### Tuning LaInPtSi2 (Pmm2) to a wanted volume per atom by varying the strain along [100] under uniaxial stress

The question is at which strain along [100] under uniaxial stress the volume per atom of LaInPtSi2 (Pmm2) reaches 20.48 Å³, within 0.01 Å³. I answered it with PET-OMat-S calculations in UPET 0.3.1. The settings available are -1, 0, +1 and +2 %. No other values can be run.

The run at 0 % is the starting point, and it yields 20.55 Å³.

At this point the result is too high. The physics helps here: stretching a crystal usually gives it more volume. So -1 % is the sensible next step, and it returns 20.48 Å³.

That meets the target within the tolerance, and the search ends here.